Finding the biaxial strain in the (100) plane that gives Ba2HfTiO6 (Amm2) a chosen minimum direct gap

At which biaxial strain in the (100) plane does the minimum direct gap of Ba2HfTiO6 (Amm2) reach 2.8 eV, within 0.1 eV? Calculations with PBEsol in VASP answer this. The choice is limited to -2.4, -1.2, 0, +1.2 and +2.4 %, since runs are possible only there.

The search starts at 0 %, which gives 3.0 eV. A second run is needed to find the direction, as the value is too high. At +2.4 % it gives 3.3 eV.

A linear estimate from the last two runs puts the target near -1.6 %. The closest available setting is -1.2 %, which gives 2.8 eV. This meets the target of 2.8 eV within the tolerance after three runs.

For reference, the runs are listed below in the order they were made.

```json
[
  {"strain (%)": 0, "minimum direct gap (eV)": 3.0},
  {"strain (%)": 2.4, "minimum direct gap (eV)": 3.3},
  {"strain (%)": -1.2, "minimum direct gap (eV)": 2.8}
]
```